Dependence of the lattice parameter a of Ge2N2O (Cmc2_1) on share of Ge replaced by Si

Calculations with MACE-MPA-0+D3(BJ) in MACE 0.3.16 are used to determine the share of Ge replaced by Si at which Ge2N2O (Cmc2_1) has a lattice parameter a of 8.9071 Å, within 0.0200 Å. Calculations are available only at 0, 25, 50, 75 and 100 %, so the question can be answered only for these settings.

The first run, at 75 %, gives 9.0227 Å. Too high a value after one run leaves the direction open, so 50 % is tried next and gives 9.1359 Å. Reversing direction after the wrong step, the next run is made at 100 % and yields 8.9196 Å. Since the target of 8.9071 Å is met within the tolerance, the search stops here.

All calculations made in the course of the search appear in the following table, in chronological order.

| share replaced (%) | a (Å) |
|---|---|
| 75 | 9.0227 |
| 50 | 9.1359 |
| 100 | 8.9196 |